## Finding the share of Pt replaced by Cu that gives Cd2Pt (antifluorite) a target volume per atom

This page tracks a search for the share of Pt replaced by Cu that brings the volume per atom of Cd2Pt (antifluorite) to 19.790 Å³ within 0.100 Å³, with each run done in UPET 0.3.1 at the PET-OMAD-S level. Runs are only possible at the following settings: 0, 25, 50, 75 and 100 %.

The search begins at 0 %, where the value is 21.156 Å³. The first run used the setting at the very end of the range, and its result came out too high. That leaves only the settings on one side of it, so the next run used 25 %, which gave 20.796 Å³. The linear estimate from the last two runs is about 95 %. The closest setting we can use is 100 %, which yields 19.513 Å³. Drawing a straight line through the last two results puts the target near 84 %, so we run at 75 %, the closest setting available, and get 19.993 Å³. The search ends without a setting that meets the tolerance. The target of 19.790 Å³ lies between the results for the neighbouring settings 75 % and 100 %, but neither comes close enough. The nearer of the two is 75 %, with 19.993 Å³, and a straight line between the two results reaches the target at about 86 %.